Finding the thickness of a film with (001) faces at which IrRu (Pmmn) reaches a target density of states near the Fermi level

We want the thickness of a film with (001) faces at which IrRu (Pmmn) has a density of states near the Fermi level of 1.407 states/eV per atom. A tolerance of 0.040 states/eV per atom is allowed. The runs use PBE in VASP. The setting is limited to a fixed set. It can take 4.7, 9.5, 14.2 and 19 Å, and nothing in between.

At 4.7 Å, the first run gives 2.099 states/eV per atom.
The first run used the setting at one end of the range, and its value came out too high. Only settings on one side remain, so 9.5 Å is next. It gives 1.432 states/eV per atom.
This meets the target of 1.407 states/eV per atom. The search took two runs.